Setting the pressure to reach a wanted volume per atom for InN (rock salt)

Here is a search problem. For InN (rock salt), at which pressure does the volume per atom come to 12.304 Å³ within 0.040 Å³? The runs use PBEsol in GPAW. Keep in mind that results can be obtained for 0, 3, 6 and 12 GPa only, so those are the settings we can check.

At 6 GPa, the first calculation gives 12.115 Å³.

So far the result is too low. Here it helps that pressure lowers the volume per atom. Following that, we move to 3 GPa, which gives 12.296 Å³.

We are within the tolerance now, and the search stops.